# Ionisation energy of films with (10-11) faces: search for a set value

Task: among 11 films with (10-11) faces, find one with an ionisation energy of 4.93 eV (tolerance 0.20 eV). Method: HSE06, in VASP 6.6.1, one candidate per run. Values of band gap from earlier calculations are as follows.

<table>
<tr><th>candidate</th><th>crystal structure</th><th>film</th><th>band gap (eV)</th></tr>
<tr><td>SrTa2O6(10-11)</td><td>P-31m</td><td>10.4 Å</td><td>5.9</td></tr>
<tr><td>MgGeO3(10-11)</td><td>R-3</td><td>16.4 Å</td><td>4.3</td></tr>
<tr><td>Sc6TeO12(10-11)</td><td>R-3</td><td>11.8 Å</td><td>4.7</td></tr>
<tr><td>SrMg2As2(10-11)</td><td>P-3m1</td><td>16.9 Å</td><td>2.0</td></tr>
<tr><td>TiZnO3(10-11)</td><td>R-3</td><td>16.7 Å</td><td>4.6</td></tr>
<tr><td>Hf2CN4(10-11)</td><td>P-3m1</td><td>14.2 Å</td><td>3.7</td></tr>
<tr><td>CaSnO3(10-11)</td><td>R-3</td><td>18.2 Å</td><td>3.8</td></tr>
<tr><td>La2O3(10-11)</td><td>P-3m1</td><td>8.9 Å</td><td>2.1</td></tr>
<tr><td>ZnGeO3(10-11)</td><td>R-3</td><td>16.5 Å</td><td>3.6</td></tr>
<tr><td>Si(10-11)</td><td>P6_3/mmc</td><td>13.2 Å, H-capped</td><td>1.4</td></tr>
<tr><td>GaSiO3(10-11)</td><td>P-31m</td><td>10.1 Å</td><td>4.8</td></tr>
</table>

For films with (10-11) faces, earlier results indicate that band gap and ionisation energy mostly rise together: a larger band gap usually means a higher ionisation energy. The next candidate is picked on this basis. For ZnGeO3(10-11), the first candidate, the ionisation energy is 8.15 eV. The result exceeds the target. Next: Si(10-11), whose band gap is smaller (1.4 eV). Result: 4.92 eV. The result matches the target 4.93 eV, so this is the crystal looked for. The search stops after two runs.